Task: find which of 11 crystals that contain palladium has a maximum zone-centre phonon frequency without LO shift of 172.5 cm⁻¹, within 2.0 cm⁻¹. Maximum zone-centre phonon frequency without LO shift is calculated one candidate at a time with EAM in LAMMPS 22 Jul 2025.

For each candidate, the volume per atom is available from earlier calculations. The values are as follows.

\begin{tabular}{lr}
\hline
candidate & volume per atom (Å³) \\
\hline
CoCuPd (P-3m1) & 12.8 \\
FeNi6Pd (P4/mmm) & 11.5 \\
AlFeCu3Pd3 (P-4m2) & 13.7 \\
FeNiPd2 (P4/mmm) & 13.3 \\
Co9PdPt2 (P4/mmm) & 12.0 \\
Co2NiPd2 (R3m) & 12.8 \\
Fe2Co2Pd (R3m) & 12.3 \\
AuPd2 (CdI2 type) & 15.5 \\
Fe2CoPd (P-6m2) & 12.4 \\
Fe2Ni9Pd (Cmmm) & 11.4 \\
Co3Pd (R-3m) & 12.3 \\
\hline
\end{tabular}

For crystals that contain palladium, earlier results link a larger volume per atom to a lower maximum zone-centre phonon frequency without LO shift in most cases. This trend guides which candidate comes next.

Fe2Ni9Pd is calculated first and gives 302.6 cm⁻¹. The value is too high. AuPd2, whose volume per atom is larger at 15.5 Å³, gives 173.8 cm⁻¹. This is close enough to 172.5 cm⁻¹. The crystal sought has been found after two runs.